This example asks at which biaxial strain in the (001) plane the strain normal to the plane of Ta (bcc) equals -0.7 %, to within 0.1 %. We answer it by calculations in LAMMPS with spline MEAM. Calculations are available only at the following settings: -1, -0.5, +0.5 and +1 %.

Our starting point is +1 %, which gives -1.2 %.

The value so far is too low. Since a crystal that is stretched in a plane usually gets thinner across it, the next setting should lie on the side this indicates, so we try +0.5 %. It gives -0.6 %.

That is close enough to -0.7 %, and the search stops after two runs.

Interpolated between the runs, the value would equal -0.7 % at about +0.583 %.